**Biaxial strain in the (010) plane required for a target volume per atom in Zr3Hf3Ti2O16 (C2)**

For Zr3Hf3Ti2O16 (C2), the biaxial strain in the (010) plane giving a volume per atom of 11.29 Å³, within 0.01 Å³, was sought. The runs used PBE in GPAW. Runs were available for -1, -0.5, 0, +0.5 and +1 %, and only for these.

The run at 0 % came first and yielded 11.22 Å³.

It is known that stretching a crystal usually gives it more volume. With the value too low, +0.5 % was chosen next and gave 11.29 Å³.

This was within the tolerance, and the search ended after two runs.